At which biaxial strain in the (100) plane does the volume per atom of Ga2InN3 (Cm) come to 13.436 Å³, within 0.030 Å³? Calculations with PBE, run in VASP, are used to settle this. Runs are possible only at the following settings: -2, -1, 0, +1 and +2 %.

The first run, at 0 %, gives 13.125 Å³. The latest result is too low. The next setting is taken from the side indicated by the fact that stretching a crystal usually gives it more volume, so the search proceeds to +1 %, where the value is 13.284 Å³. A straight line through the last two runs reaches the target at about +2.0 %. The nearest available setting is +2 %, which gives 13.444 Å³. Since the result falls inside the tolerance, the search is complete after three runs.